## Dependence of the mean nearest-neighbour distance of Li6Br3N (Fm-3m) on pressure, with a search for a set value

At which pressure the mean nearest-neighbour distance of Li6Br3N (Fm-3m) reaches 2.165 Å, within 0.009 Å, is determined below by a series of PBE calculations in Quantum ESPRESSO 7.5. The available runs are restricted to the settings 0, 4, 8, 12 and 16 GPa.

The first run, at 0 GPa, gives 2.232 Å. As the current value is too high and pressure usually brings the atoms closer together, the search moves to 8 GPa. The result there is 2.114 Å. Drawing a straight line through the two most recent results gives about 4.5 GPa for the target. The run at 4 GPa, the nearest available setting, gives 2.162 Å. With this result the target of 2.165 Å is met within the tolerance, and the search ends.